**Looking through crystals that contain tantalum for a given density of states near the Fermi level**

We look among 11 crystals that contain tantalum for one with a density of states near the Fermi level of 0.363 states/eV per atom, within 0.040 states/eV per atom. The density of states near the Fermi level is calculated with LAK in VASP, one candidate after another. For every candidate we already know the mean atomic mass, as given in the following table.

| candidate | structure | mean atomic mass (u) |
|---|---|---|
| Ta3AlC | Pm-3m | 116.4 |
| TaPd | P4/nmm | 143.7 |
| TaRe | P4/nmm | 183.6 |
| Ta3Nb | Fm-3m | 158.9 |
| ZrTaC2 | P4/mmm | 74.0 |
| Ta2Nb3N5 | R-3m | 71.1 |
| TiTaC2 | R-3m | 63.2 |
| TaWMoN3 | R3 | 83.8 |
| Ta2Ni3Ru3 | Pmmm | 105.1 |
| TaWC2 | Pmm2 | 97.2 |
| TaV2MoGe2 | P4mm | 87.3 |

We know from earlier results that, within crystals that contain tantalum, a higher mean atomic mass usually comes with a higher density of states near the Fermi level, and we let this guide the choice.

The search opens with TaV2MoGe2, which gives 0.669 states/eV per atom. To bring the value down, the next candidate is TiTaC2, with a lower mean atomic mass, namely 63.2 u. Its result is 0.283 states/eV per atom. From a straight line through the two latest results, the target should be near a mean atomic mass of 68.2 u. The nearest candidate left is Ta2Nb3N5, at 71.1 u, with a result of 0.450 states/eV per atom. The outcome of this search is negative. Judging from the values already obtained and from the rule that guided the choice of candidates, the crystal sought would have a mean atomic mass somewhere between 63.2 u and 71.1 u. Among the candidates not yet tried, there is none in this range. The closest value we obtained was 0.283 states/eV per atom, for TiTaC2.